Candidates from a set of 10 crystals of space group Fm-3m that contain chlorine are calculated one at a time with PBEsol in VASP, until one shows a volume per atom of 26.4 Å³ within 0.2 Å³.

The following table gives the mean atomic mass of each candidate, available before the search.

```
candidate   mean atomic mass (u)
K2GaAgCl6                     47
CsK2GaCl6                     49
K2GaCuCl6                     42
K2SnCl6                       46
Rb2CuSbCl6                    57
Cs2LiYCl6                     57
K2PbClF6                      43
K2GaAuCl6                     56
Cs2LiGaCl6                    56
K2AuPCl6                      52
```

The choice follows a trend from earlier results for crystals of space group Fm-3m that contain chlorine: those with a higher mean atomic mass mostly show a larger volume per atom.

The search begins with K2PbClF6, which yields 20.9 Å³.

This is too low, so we turn to a crystal with a higher mean atomic mass: K2AuPCl6, with 52 u, gives 24.8 Å³.

To bring the value up, we select K2GaAuCl6, whose mean atomic mass of 56 u is higher, and obtain 25.0 Å³.

The value falls short of the target, and we choose Rb2CuSbCl6, whose mean atomic mass is higher at 57 u. It gives 26.4 Å³.

This crystal therefore matches the target of 26.4 Å³, and the search stops after four runs.